We look for a crystal with an elastic constant C11 of 198.7 GPa, within 6.0 GPa. There are 11 crystals that contain phosphorus to choose from. Each candidate is calculated on its own, with PET-OMat-S in UPET. We already know the mean nearest-neighbour distance of every candidate from earlier calculations:

```json
[
  {"candidate": "Ni2PCl", "structure": "P-4m2", "mean nearest-neighbour distance (Å)": 2.2096},
  {"candidate": "CsHf2P2", "structure": "I4/mmm", "mean nearest-neighbour distance (Å)": 2.8719},
  {"candidate": "Al2Ga3Sb2P3", "structure": "R3m", "mean nearest-neighbour distance (Å)": 2.4432},
  {"candidate": "VMoP2", "structure": "P3m1", "mean nearest-neighbour distance (Å)": 2.4112},
  {"candidate": "CdSnP2", "structure": "P3m1", "mean nearest-neighbour distance (Å)": 2.5367},
  {"candidate": "Ti2AlPd2P", "structure": "R3m", "mean nearest-neighbour distance (Å)": 2.5440},
  {"candidate": "Mg4PbSb2P2", "structure": "P4/mmm", "mean nearest-neighbour distance (Å)": 2.7073},
  {"candidate": "Al6AsP2N3", "structure": "P31m", "mean nearest-neighbour distance (Å)": 2.0460},
  {"candidate": "AlGa2Sb2P", "structure": "I-4m2", "mean nearest-neighbour distance (Å)": 2.5665},
  {"candidate": "Ta2Nb2WP5", "structure": "R-3m", "mean nearest-neighbour distance (Å)": 2.4919},
  {"candidate": "Al3AsP2", "structure": "P3m1", "mean nearest-neighbour distance (Å)": 2.3988}
]
```

Earlier results for crystals that contain phosphorus show a pattern. Those with a larger mean nearest-neighbour distance mostly have a lower elastic constant C11. This guides our choice.

Candidate 1 is VMoP2. We get an elastic constant C11 of 282.4 GPa. The value is above the target. So the next crystal should have a larger mean nearest-neighbour distance. Mg4PbSb2P2 has 2.7073 Å, and it gives 73.5 GPa. The linear estimate for the mean nearest-neighbour distance is about 2.5298 Å. No crystal left matches it exactly. CdSnP2 comes closest with 2.5367 Å and gives 80.5 GPa. The result is too low. Next comes a crystal with a smaller mean nearest-neighbour distance. We take Al2Ga3Sb2P3 (2.4432 Å) and get 106.0 GPa. Result of the search: none. The wanted crystal should have a mean nearest-neighbour distance above 2.4112 Å and below 2.4432 Å. This follows from the search rule and the results so far. But no candidate we have not yet tried is in that range. The closest we got was 282.4 GPa, for VMoP2.